Among 11 crystals of space group Cm, we look for one that reaches a mean nearest-neighbour distance of 2.6216 Å, within 0.0400 Å, calculating each candidate with MACE-MPA-0 in MACE.

For every candidate, we already know the mean atomic mass, listed here:

| candidate | mean atomic mass (u) |
|---|---|
| Co2Pt5RuSi8 | 89 |
| GeSn7 | 113 |
| YAs3O8 | 37 |
| CsSrI3 | 120 |
| La2SiGeO7 | 45 |
| VW2Si3Ge3 | 80 |
| MgZn5Se6 | 69 |
| Al5Cu3Rh2 | 53 |
| Lu2NbAlO7 | 53 |
| Al3GaO6 | 25 |
| Zr4Si5Ge3 | 60 |

Among crystals of space group Cm, a higher mean atomic mass mostly goes with a larger mean nearest-neighbour distance, as earlier results show. The search uses this to choose its candidates. The first candidate, Al5Cu3Rh2, gives 2.4861 Å. Since the value is too low, we choose Zr4Si5Ge3, with a higher mean atomic mass of 60 u. The calculation gives 2.6100 Å. The crystal thus fulfils the condition, and the search ends after two runs.